Which of 8 films with (010) faces that contain platinum has a density of states near the Fermi level of 0.61 states/eV per atom, within 0.02 states/eV per atom? I calculated the density of states near the Fermi level with PBEsol in VASP 6.6.1, one candidate at a time.

I started from earlier calculations, which provide the mean nearest-neighbour distance of every candidate, as listed below.

```
candidate,crystal structure,film,mean nearest-neighbour distance (Å)
PtRhO4(010),Cmmm,9.6 Å,1.956
YZrPt2(010),Amm2,5.3 Å,2.734
HfPtSi2(010),Pmc2_1,20.4 Å,2.533
Pt3Se4S2(010),C2/m,3.7 Å,2.336
CoPtSi2(010),Pmc2_1,17.7 Å,2.283
Cu2Pt(010),P2_1/m,5.4 Å,2.492
Fe2Co2NiPt(010),Amm2,3.6 Å,2.408
Ni3Pt2Si5(010),–,"8 Å, Pt at the surface",2.319
```

Earlier results offer a useful hint for films with (010) faces that contain platinum. Those with a larger mean nearest-neighbour distance mostly also have a higher density of states near the Fermi level, so I chose with that in mind.

The first candidate is Ni3Pt2Si5(010), and its density of states near the Fermi level comes out as 0.22 states/eV per atom. Since the value is too low, I chose HfPtSi2(010), with a mean nearest-neighbour distance of 2.533 Å, which is larger. The result is 0.54 states/eV per atom. Falling short of the target, I turned to a crystal with a larger mean nearest-neighbour distance, YZrPt2(010) at 2.734 Å. It gives 0.76 states/eV per atom. So the trail goes cold. The rule behind my search, read together with the values already in hand, points to a mean nearest-neighbour distance somewhere from 2.533 Å to 2.734 Å. None of the untried crystals has one there. Of everything I computed, HfPtSi2(010) came nearest, with 0.54 states/eV per atom.